Worked exercise: using PBE in SIESTA, determine the biaxial strain in the (100) plane for which the density of Zr3Ru2WSi3 (Amm2) equals 8.361 g/cm³ to within 0.006 g/cm³. We are restricted to the settings 0, +0.5, +1 and +1.5 %, since runs are possible at these and at no others.

At 0 % the calculation gives 8.399 g/cm³. As the current value is too high and stretching a crystal usually lowers its density, the search moves to +1 %. This gives 8.324 g/cm³. Drawing a straight line through the two most recent results, we expect the target near +0.51 %. We therefore run at +0.5 %, the closest setting to hand, and obtain 8.362 g/cm³. This is within the tolerance, so the search stops here.

Below, the runs just described are set out in the order in which they were carried out.

```
strain (%)  density (g/cm³)
0                     8.399
1                     8.324
0.5                   8.362
```